The minimum direct gap of crystals that contain germanium: a search for a target value

Our goal is a minimum direct gap of 2.49 eV, within 0.10 eV, and the candidates are 13 crystals that contain germanium. Each is calculated separately with PBE using GPAW 26.7.0. Before these calculations, the crystal structures had been relaxed with a different method, namely LDA.

We already have the mean atomic mass for all candidates, and it is listed below.

```
candidate  structure  mean atomic mass (u)
ZrGeO4         I-4m2                 37.98
Si5GeN8           Pm                 23.22
GeC             R-3m                 42.32
Si7Ge3            Cm                 41.45
SiGe5N8          I-4                 35.95
HfGeO4          Cmmm                 52.52
HfSiGe2O8       C2/m                 39.99
TiGeO4          Cmmm                 30.75
Mg2HfGeO6         R3                 39.57
Zn2GeSnO6         R3                 41.81
SiGe            P3m1                 50.36
TaAlGe2O6      Fm-3m                 44.92
SiGe2SnO8       C2/m                 35.00
```

For crystals that contain germanium, earlier results suggest that the mean atomic mass and the minimum direct gap tend to move in opposite directions: a higher mean atomic mass mostly comes with a smaller minimum direct gap. This guides the choice of candidates.

For the first candidate, Mg2HfGeO6, the minimum direct gap is found to be 4.36 eV. Because the last value is too high, the next candidate should have a higher mean atomic mass. HfGeO4, at 52.52 u, is chosen and yields 1.78 eV. From the last two points, a straight line reaches the target at a mean atomic mass of about 48.96 u. We therefore calculate SiGe, whose mean atomic mass of 50.36 u is closest, and obtain 0.53 eV. The result for SiGe moved away from the target, against the rule of thumb, so the mean atomic mass is clearly not all that counts. The search continues nonetheless. Because the last value is too low, the next candidate should have a lower mean atomic mass. HfSiGe2O8, at 39.99 u, is chosen and yields 2.47 eV. This crystal is therefore the one the search was looking for.